Searching among crystals of space group Imm2 for a chosen longitudinal speed of sound

The search here runs through 9 crystals of space group Imm2, looking for a longitudinal speed of sound of 3.0 km/s within 0.1 km/s. Each candidate is calculated in turn with PET-MAD-S 1.6+D3(BJ), using UPET. Previous calculations supply the volume per atom for all of the candidates, collected here.

```
candidate,volume per atom (Å³)
TaNbSb2,21.0
In3SbAsP,29.1
In5As3P2,26.9
Cd4HgTe4Se,33.3
TaNbBi2,22.5
Cs3Rb2Ca2As3,37.2
Mg4HgTe5,33.4
Mg2HgTe2Se,31.4
BaSrBi,41.0
```

Earlier results for crystals of space group Imm2 show that those with a larger volume per atom mostly have a lower longitudinal speed of sound, which helps guide the choice.

1. A calculation for In3SbAsP opens the search and yields 4.0 km/s.
2. Too high, then. Next is BaSrBi, whose volume per atom of 41.0 Å³ is larger, and it yields 2.9 km/s.

That matches the target of 3.0 km/s, so this crystal is the one sought.